This study seeks the biaxial strain in the (100) plane that brings the volume per atom of HfNb2VN4 (P2/m) to 10.43 Å³, within 0.02 Å³, by means of PBE calculations with CP2K. In the present work, only the settings -1.6, -0.8, 0, +0.8 and +1.6 % were accessible to calculation.

The search starts at 0 % and returns 10.52 Å³. The value obtained so far is too high. Since stretching a crystal usually gives it more volume, the next run used −0.8 %, which gave 10.44 Å³. This value lies within the tolerance, and the search therefore ends after two runs.